The question: at which biaxial strain in the (100) plane does the density of Ta2O5 (Pmm2) reach 7.93 g/cm³, within 0.02 g/cm³? We answer it with PBE calculations in VASP 6.6.1. The setting is limited to a fixed set. It can take 0, +1, +2 and +3 %, and nothing in between.

First run: 0 %. Result: 8.22 g/cm³. The current result is too high. We know that stretching a crystal usually lowers its density. So we move to +1 %. The result there is 8.07 g/cm³. The last two runs define a straight line. It meets the target at roughly +1.9 %. At +2 %, the nearest setting, we get 7.92 g/cm³. The tolerance is met, and no further run is needed.